Using GPAW at the r2SCAN+D3(BJ) level, we calculate the minimum direct gap of 9 crystals of space group I-42m one at a time until a value of 0.71 eV, within 0.07 eV, is found.

The volume per atom of each candidate, known from earlier calculations, is listed below.

```
candidate   volume per atom (Å³)
CdCu2SiTe4                 27.40
ZnGa2S4                    20.45
AlCd2AgSe4                 26.26
LiAlCd2Se4                 25.51
Si3GeS8                    21.07
AlCd2AuSe4                 26.09
Al4As3P                    22.04
ZnBe3O4                     7.94
Al4SbAs3                   24.11
```

Earlier results for crystals of space group I-42m indicate that those with a larger volume per atom mostly have a smaller minimum direct gap, and this trend guides the choice of candidates.

The first candidate, Si3GeS8, gives a minimum direct gap of 1.80 eV. Since the result lies above the target, the next candidate should have a larger volume per atom. The choice is AlCd2AuSe4 (26.09 Å³), giving 0.73 eV. The target is reproduced within the tolerance, and this crystal is accordingly selected.